**The volume per atom of CeO2 (fluorite) as a function of strain along [110] under uniaxial stress**

This section determines the strain along [110] under uniaxial stress at which CeO2 (fluorite) attains a volume per atom of 13.498 Å³, within 0.008 Å³, using PBE+D3(BJ) calculations carried out in CP2K. Calculations are available at -2, -1, 0, +1 and +2 % and at no other settings.

We begin at 0 %, where the calculation yields 13.462 Å³. So far the result is too low. It is known that stretching a crystal usually gives it more volume, and this points the search toward +1 %. The value there is 13.503 Å³. The target of 13.498 Å³ is thereby met within the tolerance, after two runs in all. By interpolation between the runs, a value of exactly 13.498 Å³ lies at about +0.88 %.